To find the pressure giving Ta2O5 (I4/mmm) a minimum direct gap of 1.76 eV (tolerance 0.01 eV), a series of PBE calculations was run in CP2K 2026.2. Permitted settings for the runs: 0, 1.5, 3, 4.5 and 6 GPa.

At 0 GPa, the calculated value is 1.63 eV. The first run used a setting at one end of the range, and its result was too low. Only settings on one side of it remain, so 3 GPa is run next. It gives 1.69 eV. A straight line through the last two points meets the target at about 6.5 GPa, so the next run is at 6 GPa, the nearest available setting. It gives 1.76 eV. The deviation from the target is within the tolerance, which ends the search.